Crystals of three elements screened by density

Task: among 11 crystals of three elements, find one with a density of 12.88 g/cm³ (tolerance 0.40 g/cm³). Method: PBE, in VASP, one candidate per run. The table gives the known mean atomic mass of each candidate.

| candidate | structure | mean atomic mass (u) |
|---|---|---|
| VRe3P4 | Pmm2 | 91.7 |
| TaRuN2 | P-6m2 | 77.5 |
| LuPtSn | P-62m | 162.9 |
| YInN2 | P4/mmm | 57.9 |
| FeRu2Bi | Heusler | 116.7 |
| VPd4Si | Pmmn | 84.1 |
| Rb3VSe4 | I-42m | 77.9 |
| PdB3P3 | Amm2 | 33.1 |
| TiAlP2 | P-4m2 | 34.2 |
| Ge2SnO6 | C222 | 40.0 |
| YCoC2 | Amm2 | 43.0 |

For crystals of three elements, earlier results indicate that mean atomic mass and density mostly rise together: a higher mean atomic mass usually means a higher density. The next candidate is picked on this basis. First candidate: Ge2SnO6, with a density of 3.54 g/cm³. Too low, so a crystal with a higher mean atomic mass is next: FeRu2Bi, with mean atomic mass 116.7 u. It gives 12.07 g/cm³. Below the target, so the choice moves to a higher mean atomic mass. LuPtSn (162.9 u) gives 12.71 g/cm³. This meets the target of 12.88 g/cm³, so the search ends with this crystal.